Here we look for a biaxial strain in the (11-20) plane that brings the minimum direct gap of InTlB2O6 (R-3) to 2.599 eV. The tolerance is 0.007 eV. The runs use MS2 in GPAW. The crystal structures were relaxed beforehand with a different method, r2SCAN. The calculations can be done at -3, -2, -1 and 0 %. No other settings are available.

The first try is at -2 %, and it gives 2.558 eV. This is below the target. One point alone shows no direction, so we add a run at 0 %. It gives 2.464 eV. A straight line through the last two points meets the target at roughly -2.9 %. So we try -3 % next. The result is 2.597 eV. That falls within the tolerance. We are done after three runs.